Among 10 crystals of four elements, which one has a density of 5.511 g/cm³, within 0.200 g/cm³? We calculate the density one candidate at a time with MACE-MPA-0 in MACE 0.3.16. Each candidate's mean atomic mass is already available, as listed here:

| candidate | structure | mean atomic mass (u) |
|---|---|---|
| Al2NiPtRu | I4mm | 82 |
| TiVSi2Ge2 | C2 | 50 |
| MgAgBO3 | P6_3/mmc | 32 |
| LaYAl2O6 | Fm-3m | 38 |
| MgZn2CdO4 | P1 | 41 |
| BaSrBiSb5 | P4/mmm | 130 |
| MgGeAsP | P-4 | 51 |
| LaAl2BiO6 | P4/mmm | 50 |
| CuAgPdSn | F-43m | 99 |
| YScTa2O8 | P2 | 52 |

We lean on earlier results for crystals of four elements here, which show that those with a higher mean atomic mass mostly also have a higher density.

First up is MgGeAsP, which gives 3.523 g/cm³. We're below the target, so we pick Al2NiPtRu, whose mean atomic mass of 82 u is higher. That gives 9.909 g/cm³. Following a straight line through the last two results lands at a mean atomic mass near 61 u. YScTa2O8, at 52 u, is the nearest remaining match, and it gives 6.850 g/cm³. So here is where the search ends up. Going by the results so far and the rule we used to steer it, the crystal we want should have its mean atomic mass somewhere between 51 u and 52 u, but none of the untried candidates falls in that window. After three runs, the closest we got was the value of YScTa2O8, at 6.850 g/cm³.